At which biaxial strain in the (0001) plane does the mean nearest-neighbour distance of W3MoSeS7 (P3m1) reach 2.4197 Å, within 0.0010 Å? Calculations with MACE-MPA-0+D3(BJ) in MACE 0.3.16 can answer this. Runs were possible at a fixed set of settings only. These were -1, 0, +1 and +2 %.

The search begins at +2 %, with a result of 2.4331 Å.
The search tries 0 % next and gets 2.4195 Å. The reason for this choice is simple. The value was too high, and stretching a crystal usually moves its atoms apart.
The value is within the tolerance. No further runs are needed.